# Finding the strain along [100] under uniaxial stress that gives Mn2Bi2Se2O3 (I4/mmm) a set mean nearest-neighbour distance

PBE calculations in the unnamed plane-wave code are used to find the strain along [100] under uniaxial stress at which Mn2Bi2Se2O3 (I4/mmm) has a mean nearest-neighbour distance of 2.324 Å, to within 0.001 Å. The available settings are 0, +1, +2 and +3 %, and no runs can be made at other values.

The first run, at +3 %, gives 2.321 Å. The first run used a setting at one end of the available range, and its value came out too low. Only settings on one side remain, so the next run uses +1 %. It gives 2.329 Å. Drawing a straight line through the last two results gives about +2.3 %. +2 % is the nearest setting and yields 2.325 Å. That lies close enough to the target of 2.324 Å, and the search stops here after three runs.